The aim was a volume per atom of 16.469 Å³ for B2SbAs (R3m), to within 0.030 Å³, by adjusting the strain along [0001] under uniaxial stress. The calculations used PBE in CP2K. Please keep in mind that only -2, -1, 0, +1 and +2 % can be computed. Intermediate settings are not accessible.

At 0 %, the calculation gives 16.343 Å³.

At this point the result is too low. It is known that stretching a crystal usually gives it more volume, so the search moves to +1 %. This gives 16.473 Å³. This meets the target within the tolerance. The search is complete after two runs.